### Finding the biaxial strain in the (11-20) plane at which Sn (P6_3/mmc) reaches a target mean nearest-neighbour distance

At what biaxial strain in the (11-20) plane is the mean nearest-neighbour distance of Sn (P6_3/mmc) 2.8426 Å, to within 0.0030 Å? We find out with PET-OMat-S calculations in UPET. Runs are possible only at -3, -2, -1 and 0 %.

A run at 0 % opens the search with 2.8783 Å. The value so far is too high. Since stretching a crystal usually moves its atoms apart, the next run uses -2 %. It gives 2.8484 Å. The last step helped but did not go far enough. We push on to -3 %, which gives 2.8349 Å. No setting reaches 2.8426 Å within the tolerance. -3 % and -2 % are neighbours, and their results bracket the target, but neither lies within the tolerance. The closest is -2 %, with 2.8484 Å. A straight line between the two results reaches 2.8426 Å at about -2.4 %.